The question for this part of the work was at what biaxial strain in the (001) plane the mean nearest-neighbour distance of C (diamond) comes to 1.528 Å, within 0.002 Å. We answered it with LDA calculations in SIESTA 5.4.2. Our runs are restricted to -2, -1, 0, +1 and +2 %, which means any answer must come from among these points.

The search opened with a run at 0 %, which gave 1.535 Å. The value obtained so far was too high, and since stretching a crystal usually moves its atoms apart, the search moved to −2 %, which gave 1.518 Å. A straight line through the last two runs reaches the target at about −0.8 %. The nearest available setting is −1 %, and the run there gave 1.527 Å. That is close enough to the target of 1.528 Å, and no further runs were needed.